Screening of crystals of three elements for a chosen value of the transverse speed of sound

This search targets a transverse speed of sound of 2.263 km/s (within 0.050 km/s) among 13 crystals of three elements. I calculate candidates one by one with PET-OMat-S in UPET 0.3.1.

The volume per atom of each candidate is known from earlier calculations and is listed in the table below.

```
candidate,structure,volume per atom (Å³)
Ta8Ni3Pt,Ibam,16.17
NbPbO3,cubic perovskite,13.88
Fe5Ni3Pt2,P2/m,12.42
Hf3VN4,Imm2,10.98
W2MoC3,P-6m2,10.52
Hf4AlN3,P6_3/mmc,13.76
PdPtSi2,P2_1/m,15.21
Al2CoNi,Cmmm,11.84
Ta2Al5Rh,P4/mmm,15.95
RuMoN2,P-3m1,9.92
Ti3TaCu2,P4/mmm,15.65
NiCuRu2,R3m,12.81
In2Pd2Bi,P3m1,22.40
```

Among crystals of three elements, a larger volume per atom has mostly gone with a lower transverse speed of sound in earlier results, and I rely on this to choose among the candidates. I start with Fe5Ni3Pt2, whose transverse speed of sound comes out as 2.733 km/s. Too high. A crystal with a larger volume per atom comes next, namely PdPtSi2 at 15.21 Å³, which gives 2.575 km/s. With the result above the target, I move to Ta8Ni3Pt, whose volume per atom of 16.17 Å³ is larger. The calculation gives 2.260 km/s. I therefore take this crystal as the one I was looking for, since its result meets the target within the tolerance. In total I made three runs.